The aim is to find the pressure at which the lattice parameter b of IrOsSe4 (P2/m) reaches 3.686 Å, within 0.002 Å. Calculations with rVV10 in the unnamed plane-wave code are used to answer this. Only the settings 0, 1, 2 and 3 GPa were available for the runs.

We start at 0 GPa, where the calculation yields 3.693 Å.

At this point the result is too high. It is known that pressure usually shortens the lattice parameters. This points the search toward 1 GPa, where the value is 3.681 Å.

Both neighbouring settings, 0 GPa and 1 GPa, miss the tolerance, although the target of 3.686 Å lies between their results. The search therefore reports 1 GPa as the closest, with 3.681 Å. Interpolating linearly between the two results gives an estimate of about 0.6 GPa.